We search 10 crystals that contain aluminium for one with a bulk modulus of 168.28 GPa, within 4.00 GPa. Each candidate is calculated in turn with PET-MAD-S 1.6 in UPET 0.3.1. Earlier calculations give the formation energy for every candidate, as listed here.

| candidate | formation energy (eV/atom) |
|---|---|
| Al3Ga3P2N4 (Cm) | -0.7906 |
| Al4GaP5 (I-4) | -0.6929 |
| Al2GaIn2Sb3As2 (Pm) | -0.3108 |
| LaScAlN3 (P3m1) | -1.4672 |
| Al2GaInSbAs3 (P1) | -0.4185 |
| Al2InBi2As (Cm) | -0.1598 |
| TiAlWC (R3m) | -0.4595 |
| Al5SbAs2P2 (P1) | -0.5592 |
| Al2Ga2SbAs3 (Fmm2) | -0.4378 |
| Al2In3As2P3 (Cm) | -0.4875 |

Earlier work on crystals that contain aluminium shows that their bulk moduli mostly fall as their formation energies grow, so the formation energy of a candidate is a fair guide to its bulk modulus.

The search begins with Al2Ga2SbAs3. Its calculated bulk modulus is 62.76 GPa.

Since the value is too low, we move to LaScAlN3, which has a lower formation energy (-1.4672 eV/atom). The result is 166.01 GPa.

So this is the crystal that matches the target of 168.28 GPa, and the search ends.